Finding the biaxial strain in the (110) plane that gives Fe6CoPt (P4/mmm) a chosen strain normal to the plane

For Fe6CoPt (P4/mmm), we look for the biaxial strain in the (110) plane at which the strain normal to the plane comes to -3.9 %, within 0.4 %. Each run is a calculation with EAM in LAMMPS 22 Jul 2025. Calculations are available only at the following settings: -3, -1.5, +1.5 and +3 %.

At +1.5 %, the first calculation gives -1.9 %.

The value so far is too high. Since a crystal that is stretched in a plane usually gets thinner across it, the next setting should lie on the side this indicates, so we try +3 %. It gives -3.9 %. The search therefore ends after two runs, since the result is within the tolerance.